Ga2O3 (C2/m): adjusting the biaxial strain in the (010) plane to reach a given mean nearest-neighbour distance

Our question concerns Ga2O3 (C2/m): what biaxial strain in the (010) plane brings its mean nearest-neighbour distance to 1.886 Å, give or take 0.001 Å? To find out, we run GFN1-xTB calculations in tblite 0.8.0. Only -1.5, -0.75, 0, +0.75 and +1.5 % are available as settings for the runs, and any answer must be chosen from among them.

We begin with a run at 0 %, which gives 1.881 Å. Our current result is too low, and we know that stretching a crystal usually moves its atoms apart. This tells us which side of the range to search, and the next run, with +0.75 %, gives 1.886 Å. This lies within the tolerance of the target, so the search ends here.